Among 15 crystals of space group I4/mmm, one was sought whose density came to 10.745 g/cm³, to within 0.400 g/cm³. The candidates were calculated one by one with WC, using SIESTA 5.4.2. Already known for all candidates was the mean atomic mass, as shown in the following table.

| candidate | mean atomic mass (u) |
|---|---|
| Ba3PdO4 | 72.8 |
| Na | 23.0 |
| BaCu2Se2 | 84.5 |
| VPd3 | 92.6 |
| V2Se5 | 71.0 |
| Cu3Pt | 96.4 |
| Cu3Ag | 74.6 |
| Ta2S5 | 74.6 |
| Nb2S5 | 49.4 |
| HfZn3 | 93.7 |
| Sr4HfTiNb2O12 | 47.7 |
| Pb3Te2Se | 159.3 |
| Li2P2C | 17.6 |
| Ba2ZrS4 | 70.6 |
| YRu2Ge2 | 87.3 |

Earlier results for crystals of space group I4/mmm had shown that those with a higher mean atomic mass mostly had a higher density, and this guided the choice.

The first candidate was YRu2Ge2, whose density came out at 8.242 g/cm³. The value lay below the target. The next candidate therefore had a higher mean atomic mass: Cu3Pt, with 96.4 u, which gave 12.897 g/cm³. A straight line through the last two results put the target at a mean atomic mass of about 92.2 u. Of the candidates left, VPd3 came nearest, at 92.6 u, and it gave 10.914 g/cm³. After three runs, VPd3 was found to meet the target, with 10.914 g/cm³.